Here we search for the biaxial strain in the (111) plane that gives BeSe (zinc blende) a band gap of 3.13 eV, within 0.01 eV. Each run is a calculation with r2SCAN in VASP. The available settings are -3, -2, -1 and 0 %, and runs can only be done at these values.

We start at -1 % and get 3.05 eV.

The result is too low, but a single run does not show which way to move. A second run at -3 % gives 2.85 eV.

The linear estimate from the last two runs is about -0.2 %. The closest setting we can use is 0 %, which gives 3.13 eV.

Good, that lies within the tolerance of the target value. The search ends here.